The aim is to find the strain along [11-20] under uniaxial stress at which the volume per atom of Ba2Zr2Ti3O12 (R-3) comes to 13.52 Å³, within 0.01 Å³. Calculations with rigid-ion Morse in LAMMPS 22 Jul 2025 are used for this. Runs may be made at 0, +1.5, +3 and +4.5 %. No other settings are possible.

The first run, at +1.5 %, gives 13.32 Å³.

As stretching a crystal usually gives it more volume, and the present result is too low, the setting +4.5 % lies on the appropriate side. Its run gives 13.52 Å³.

This value meets the tolerance, and no further runs are needed.